**Results of the minimum direct gap search over crystals of space group P3m1**

To find which of 14 crystals of space group P3m1 reaches a minimum direct gap of 3.211 eV (within 0.100 eV), I calculated candidates one after the other using PBEsol in VASP. The table below collects the volume per atom of the candidates from earlier calculations.

```
candidate	volume per atom (Å³)
Be2Cd2TeSe3	23.7
Sc2AlGaP4	22.9
LiCuBrCl	20.9
Be3CdSe2S2	18.0
Al4GaInN6	11.4
CaHgSeO	23.1
SiGe2SnO8	21.6
Si3SnO8	19.5
ZnBeCd4Te4Se2	29.2
Zn2SnS3	22.7
GeSn2Te2S	26.9
YSc3Al2O9	10.6
Sr2SbCl	38.5
AlIn2SbP2	26.4
```

For crystals of space group P3m1, previous results suggest that the volume per atom and the minimum direct gap mostly move in opposite directions. Candidates with a larger volume per atom should therefore have a smaller minimum direct gap, and I chose on that basis.

ZnBeCd4Te4Se2 came first and gave 0.264 eV. The value was below the target. Going to a smaller volume per atom meant YSc3Al2O9, at 10.6 Å³, which gave 3.148 eV. That matches the target of 3.211 eV, so the search among the crystals ended here after two runs.